Exercise: choosing from crystals of space group Cm by maximum atomic spin moment

We searched among 8 crystals of space group Cm for one with a maximum atomic spin moment of 0.8 μB, within 0.1 μB, calculating the maximum atomic spin moment of one candidate at a time with PBE in SIESTA. The structures used here had first been relaxed with a different method, PBEsol.

Before the search, we gathered the density of states near the Fermi level of each candidate from earlier calculations:

```
candidate  DOS within 0.2 eV of the Fermi level (states/eV per atom)
CdCu4O5                                                          1.0
CdCo4O5                                                          0.9
CoNiPt2                                                          1.1
CoRu                                                             1.3
VMnAg5                                                           0.8
Fe2Ni2Pt                                                         0.9
LaTi2RuO6                                                        0.2
CrW2MoN4                                                         0.6
```

The choice was guided by earlier results for crystals of space group Cm: among them, a higher density of states near the Fermi level mostly came with a smaller maximum atomic spin moment.

Starting with CdCo4O5, we found a maximum atomic spin moment of 2.4 μB. Being too high, the result led to the choice of CoNiPt2, a crystal with a higher density of states near the Fermi level of 1.1 states/eV per atom, which yielded 1.9 μB. Since the last result was too high, a candidate with a higher density of states near the Fermi level was taken. For CoRu (1.3 states/eV per atom), 0.8 μB was obtained. The value was close enough to 0.8 μB, and the search stopped with this crystal.